Finding the strain along [100] under uniaxial stress that gives a target minimum direct gap for Al8Te2Se5S (Pm)

Calculations with PBE+D3(BJ) in ABINIT were used to find the strain along [100] under uniaxial stress at which the minimum direct gap of Al8Te2Se5S (Pm) is 1.022 eV, within 0.004 eV. There are no runs outside 0, +1.5, +3 and +4.5 %, so intermediate settings cannot be checked.

I began at +4.5 % and got 1.074 eV. Result of the first run is too high, and it was taken at the outermost setting. The search therefore continues on the only side left, with +1.5 %, giving 1.022 eV. That is within the tolerance of the target, so the search stops here after two runs.